**A crystal of required c-axis phonon-limited resistivity at 300 K, sought among crystals that contain gallium**

This entry seeks a crystal with a c-axis phonon-limited resistivity at 300 K of 24 μΩ cm, within 1 μΩ cm, among 14 crystals that contain gallium. Each candidate is calculated in turn with PBEsol, using the unnamed plane-wave code. For each candidate, the Drude plasma energy has already been calculated. The values are as follows.

```
candidate	Drude plasma energy (eV)
SrGa3Pt (I4mm)	5.6
AlGaCo2 (P4/mmm)	4.1
Ga4CuIr (I422)	5.8
GaAg2Au (P-6m2)	7.1
Ga2AsP (R-3m)	7.9
TiGa3 (I4/mmm)	4.7
SrGa4 (I4/mmm)	4.7
BaMgGa3 (I-4m2)	4.0
Ga3Pt2 (P-3m1)	5.2
Ti2GaCu (I4/mmm)	4.9
Hf2GaC (R-3m)	4.5
LaGaRu (P4/nmm)	2.6
AlGaIr2 (P4/mmm)	4.7
Ti2GaC (R-3m)	3.9
```

Among crystals that contain gallium, a higher Drude plasma energy has mostly gone with a lower c-axis phonon-limited resistivity at 300 K in earlier results, and the choice is guided by this.

The first candidate is GaAg2Au, with a c-axis phonon-limited resistivity at 300 K of 7 μΩ cm. With the result below the target, SrGa3Pt follows, having a Drude plasma energy of 5.6 eV, which is lower. Its result is 24 μΩ cm. The result falls within the tolerance of the target, so this is the crystal being sought.